The aim is to find the biaxial strain in the (001) plane that brings the strain normal to the plane of Fe (bcc) to -1.686 %, with a tolerance of 0.200 %. Runs were done with EAM in LAMMPS 22 Jul 2025. Calculations can be carried out at -2, -1, +1 and +2 % only.

At -1 %, a value of 1.219 % is obtained.

The value so far is too high. Since a crystal that is stretched in a plane usually gets thinner across it, the next run uses +1 %, which gives -1.215 %.

The last step went the right way but not far enough, so +2 % is tried next. It gives -2.428 %.

The search ends without a match. The settings +1 % and +2 % are neighbours and bracket the target of -1.686 %, yet both results lie outside the tolerance. +1 % comes closest, giving -1.215 %, and linear interpolation places the target at about +1.4 %.